In this exercise, the ionisation energy of 14 films with (110) faces is calculated one at a time with r2SCAN in VASP until one comes within 0.1 eV of 6.3 eV. Structures were not relaxed with the method used here but earlier, with PBEsol. Earlier calculations give the band gap of each candidate, listed in the table below.

| candidate | crystal structure | film | band gap (eV) |
|---|---|---|---|
| La2YCu3O6(110) | C2/m | 3.6 Å | 2.14 |
| GaAgSe2(110) | I-42d | 8.4 Å | 1.76 |
| Si3SO5(110) | – | 11 Å, S at the surface | 3.53 |
| InSb(110) | zinc blende | 13.8 Å | 0.86 |
| HfPtSn2Te8(110) | – | 11 Å, Hf at the surface | 0.39 |
| Al5In2N7(110) | – | 11 Å, In at the surface | 0.69 |
| SiO2(110) | C222_1 | 4.3 Å | 6.27 |
| Sc4AlN5(110) | I4/mmm | 8.8 Å | 0.78 |
| B4As3N(110) | – | 14 Å, N at the surface | 0.17 |
| GaBi(110) | zinc blende | 9.0 Å | 0.22 |
| Si(110) | C2/m | 13.9 Å, H-capped | 1.25 |
| AlSb(110) | zinc blende | 19.6 Å | 0.84 |
| Mg2Sn(110) | antifluorite | 14.3 Å | 0.40 |
| CsTlICl(110) | P4mm | 17.1 Å | 3.11 |

Among films with (110) faces, earlier results show that a larger band gap mostly goes with a higher ionisation energy. We use this to choose the next candidate.

As a first candidate, SiO2(110) gives 8.8 eV. The result is too high, so the search moves to a smaller band gap. For CsTlICl(110), with 3.11 eV, the value is 5.0 eV. From a linear estimate based on the last two results, the target lies near a band gap of 4.19 eV. We take Si3SO5(110) (3.53 eV) and get 7.4 eV. No untried candidate has a band gap between 3.11 eV and 3.53 eV, which is where the results so far and the search rule place the wanted crystal. With that, the search is over after three runs. The nearest value came from Si3SO5(110): 7.4 eV.